## The strain along the line at right angles to a shortest lattice vector under uniaxial stress at which Ge4P2BrCl (single layer) reaches a chosen minimum direct gap

The task is to find the strain along the line at right angles to a shortest lattice vector under uniaxial stress at which Ge4P2BrCl (single layer) has a minimum direct gap of 1.37 eV, to within 0.01 eV. The minimum direct gap is calculated with PBEsol in VASP 6.6.1. The available settings are 0, +1.5, +3 and +6 %, and no other values can be run.

At 0 %, the first calculation gives 1.22 eV. Next comes +1.5 %, which gives 1.32 eV. It is chosen because the first run, made at the extreme setting, gave a value that was too low, so only settings on the opposite side are left to try.

Since the last step helped but fell short, the next run goes further, to +3 %, and gives 1.37 eV. This meets the target of 1.37 eV within the tolerance, and the search ends.

Here are all the runs in the sequence in which they were done.

```
strain (%)  minimum direct gap (eV)
0                              1.22
1.5                            1.32
3                              1.37
```